A target electron affinity among films with (11-20) faces that contain selenium

Which of 12 films with (11-20) faces that contain selenium reaches an electron affinity of 3.96 eV, within 0.03 eV? To answer this, the electron affinity is computed with PBEsol in VASP for one candidate at a time. Each candidate's band gap has been calculated before, and the table below summarizes these results.

| candidate | crystal structure | film | band gap (eV) |
|---|---|---|---|
| Sn2PbTe2Se(11-20) | P3m1 | 8.8 Å | 0.60 |
| GeSn4Te4Se(11-20) | R3m | 6.5 Å | 0.29 |
| Tl3AsSe3(11-20) | R3m | 14.7 Å | 0.83 |
| Zn5Te3Se2(11-20) | R3m | 6.3 Å | 1.60 |
| Ca4Sb2Se(11-20) | P-6m2 | 5.0 Å | 0.74 |
| Sn5Te4Se(11-20) | R-3m | 8.8 Å | 0.42 |
| Cd5SeS4(11-20) | R3m | 4.2 Å | 2.05 |
| MgSnPbSe3(11-20) | P3m1 | 4.1 Å | 1.87 |
| Zn3Cd2SeS4(11-20) | R3m | 4.0 Å | 2.34 |
| Sn2SeS(11-20) | R-3m | 4.1 Å | 1.23 |
| NaSbTeSe(11-20) | R3m | 6.3 Å | 0.62 |
| Zn4CdTe2Se3(11-20) | R3m | 4.2 Å | 2.32 |

Among films with (11-20) faces that contain selenium, earlier results show that those with a larger band gap mostly have a smaller electron affinity. This guides the choice of the next candidate.

1. The first calculation, for Zn4CdTe2Se3(11-20), yields 3.32 eV.
2. Since the result lies below the target, a crystal with a smaller band gap is taken next: Sn2SeS(11-20), at 1.23 eV, which gives 3.63 eV.
3. The result falls short of the target, so the search moves to Ca4Sb2Se(11-20), whose band gap of 0.74 eV is smaller. It gives 2.38 eV.
4. The result for Ca4Sb2Se(11-20) moved away from the target, against the rule of thumb, which shows that band gap is not all that matters. The search continues. With the last result too low, GeSn4Te4Se(11-20) is chosen next for its smaller band gap of 0.29 eV. Its calculation gives 4.21 eV.
5. Drawing a straight line through the two most recent results places the target near a band gap of 0.35 eV. The nearest remaining crystal is Sn5Te4Se(11-20), at 0.42 eV, which yields 4.06 eV.
6. Following a straight line through the previous two results, the target should lie at a band gap near 0.51 eV. Of the crystals not yet calculated, Sn2PbTe2Se(11-20) (0.60 eV) is closest, giving 3.97 eV.

At 3.97 eV, the value for Sn2PbTe2Se(11-20) satisfies the target of 3.96 eV, so the search stops here after six runs.